Task: find which of 17 crystals of three elements had a volume per atom of 32.6 Å³, within 0.6 Å³. The volume per atom was calculated with PET-MAD-S 1.6+D3(BJ) in UPET 0.3.1, one candidate at a time. Known beforehand, the mean atomic mass of each candidate is listed below.

```
candidate	structure	mean atomic mass (u)
GeSnO4	Pnc2	43
CuAgBr2	P-4m2	83
MgZnO2	Cmmm	30
Sn2Se3S	P3m1	84
Zn2NCl	P3m1	45
In3AsP2	Cm	80
NaBiS2	Pmmn	74
GaInAs2	Cm	84
ScBiN2	C2/m	70
Zn3SeS2	Imm2	57
Al4SbAs3	Amm2	57
In4SeS3	P3m1	79
SrPbF4	P4/nmm	62
KHgSb	P6_3/mmc	120
BaSrSi4	C222_1	56
Al2PN	R3m	25
Li2BrCl	P4/mmm	32
```

Earlier results for crystals of three elements showed that those with a higher mean atomic mass mostly had a larger volume per atom. This guided the choice of candidates. Started with NaBiS2, which gave 23.3 Å³. Result too low. Moved to a higher mean atomic mass with KHgSb (120 u): 33.0 Å³. Its result lay within the tolerance, so this was the crystal looked for. The search ended after two runs.